**Worked problem: a target maximum zone-centre phonon frequency without LO shift among crystals of space group Cm**

The task is to find, among 12 crystals of space group Cm, one with a maximum zone-centre phonon frequency without LO shift of 161.8 cm⁻¹ within 30.0 cm⁻¹. Each candidate is calculated in turn with PET-OMat-S in UPET 0.3.1.

Each candidate's mean atomic mass is listed here:

| candidate | mean atomic mass (u) |
|---|---|
| Ta3SbN4O4 | 65.39 |
| GaIn5As6 | 91.11 |
| LaTa2AlS8 | 65.36 |
| HfTaSi3Ge | 86.05 |
| Al5As3P2 | 42.16 |
| Sc3Al3In2N8 | 34.84 |
| AlB3SbN3 | 27.90 |
| Ta2W3MoC6 | 90.12 |
| BiSb3Te4Se2 | 124.26 |
| Al2Ga3SbN6 | 39.08 |
| Ta3NbN4O4 | 62.98 |
| Cd3Pb2TeSe4 | 119.51 |

Since earlier results for crystals of space group Cm mostly pair a higher mean atomic mass with a lower maximum zone-centre phonon frequency without LO shift, this trend directs the search. The first candidate is GaIn5As6, with a maximum zone-centre phonon frequency without LO shift of 221.1 cm⁻¹. To bring the value down, Cd3Pb2TeSe4 is taken next, since its mean atomic mass is higher (119.51 u). The result is 171.5 cm⁻¹. The search therefore ends here, after two runs, with the crystal that reaches 161.8 cm⁻¹.